We want the pressure at which the volume per atom of Li3InSe2 (Cmme) comes to 23.04 Å³, give or take 0.10 Å³, and we are finding it with PBEsol in VASP. We can carry out the calculations at 0, 0.5, 1 and 1.5 GPa, and at no other settings.

The first run, at 0 GPa, gives 29.21 Å³. So far the result is too high. Since pressure lowers the volume per atom, we moved to 1 GPa next, and that gave 23.46 Å³. Since the last step was in the right direction but too short, we pushed on to 1.5 GPa, which gives 23.09 Å³. This is close enough to the target of 23.04 Å³, and we stop after three runs.

Here are all the runs so far, in the order they were made.

| pressure (GPa) | volume per atom (Å³) |
|---|---|
| 0 | 29.21 |
| 1 | 23.46 |
| 1.5 | 23.09 |